This brief records a search among 9 crystals of space group P3m1 that contain sulfur for an effective electron mass of 0.09 mₑ (tolerance 0.01 mₑ). Each candidate is calculated in turn with GPAW at the GLLB-SC level. The crystal structures had been relaxed beforehand with r2SCAN. Earlier calculations provide the minimum direct gap for every candidate, as given in the following table.

```
candidate   minimum direct gap (eV)
Zn8Se3S5                      2.597
Zn3CdSeS3                     2.512
Cd6Te3Se2S                    0.670
Mg3CdTeS3                     2.164
Zn8TeSe3S4                    0.813
Cd5HgS6                       1.650
ZnHgS2                        1.065
MgPbS2                        2.980
Zn4TeSeS2                     0.841
```

Among crystals of space group P3m1 that contain sulfur, a larger minimum direct gap has in earlier results mostly gone together with a larger effective electron mass. The search makes use of this tendency.

For the first candidate, Mg3CdTeS3, the effective electron mass comes out as 0.28 mₑ. The value lies above the target. Moving to a smaller minimum direct gap, the next choice is ZnHgS2 (minimum direct gap: 1.065 eV), with the result 0.11 mₑ. From the last two results, a straight line indicates a minimum direct gap of roughly 0.936 eV. Zn4TeSeS2, whose minimum direct gap of 0.841 eV is nearest among those left, gives 0.16 mₑ. Zn4TeSeS2 does not follow the expected trend: its result lies further from the target. This shows that minimum direct gap is not all that counts. The search continues. Since the value exceeds the target, the next candidate has a smaller minimum direct gap. This is Cd6Te3Se2S (0.670 eV), which yields 0.09 mₑ. This candidate satisfies the target within the tolerance, which completes the search after four runs.